Among 8 crystals that contain lead, a crystal with an effective hole mass of 0.72 mₑ, to within 0.02 mₑ, was sought. Candidates were calculated one after another with r2SCAN, using VASP.

The table below gives the minimum direct gap of every candidate, as known from previous calculations.

```json
[
  {"candidate": "CdPb2Te3", "structure": "P-3m1", "minimum direct gap (eV)": 1.154},
  {"candidate": "HgPbS2", "structure": "P3m1", "minimum direct gap (eV)": 1.078},
  {"candidate": "Hf2SnPbO6", "structure": "Amm2", "minimum direct gap (eV)": 2.834},
  {"candidate": "ZnPbTe2", "structure": "P-4m2", "minimum direct gap (eV)": 1.621},
  {"candidate": "Zr2HfPb3O9", "structure": "P3m1", "minimum direct gap (eV)": 3.529},
  {"candidate": "Ag2GePbO4", "structure": "Ama2", "minimum direct gap (eV)": 1.908},
  {"candidate": "Ge2PbTe2Se", "structure": "Cm", "minimum direct gap (eV)": 0.798},
  {"candidate": "MgZn2PbTe4", "structure": "P-4m2", "minimum direct gap (eV)": 1.750}
]
```

The choice of candidates was guided by earlier results for crystals that contain lead, in which the effective hole mass was mostly larger where the minimum direct gap was larger.

1. The first candidate was ZnPbTe2, whose effective hole mass came out as 0.41 mₑ.
2. Being too low, the result led to the choice of Ag2GePbO4, a crystal with a larger minimum direct gap of 1.908 eV, which yielded 2.50 mₑ.
3. A linear estimate based on the last two results gave a minimum direct gap of about 1.664 eV. The candidate MgZn2PbTe4, with 1.750 eV, was closest and resulted in 0.70 mₑ.

This crystal satisfied the requirement of 0.72 mₑ, and the search closed after three runs.